Target: band gap of 3.86 eV, tolerance 0.20 eV, among 10 crystals that contain nitrogen. Band gap is computed per candidate, using PBEsol in VASP.

Known mean atomic mass for each candidate:

```
candidate  structure  mean atomic mass (u)
BN              Fmm2                    12
GaIn3N4           Pm                    59
HfN        NiAs type                    96
TaN           P6/mmm                    97
Ga7InN8         P3m1                    45
BN               R3m                    12
YAl3N4            Cm                    28
GaAl3N4        P-43m                    26
Si2N2O        Cmc2_1                    20
GaN        rock salt                    42
```

Guide for the selection: in earlier results for crystals that contain nitrogen, mean atomic masses and band gaps mostly move in opposite directions. Starting point GaN, result 0.54 eV. Result too low. Next candidate BN (Fmm2), mean atomic mass 12 u, lower than before. Result 3.81 eV. The result is close enough to 3.86 eV, so this crystal is the one. Search finished.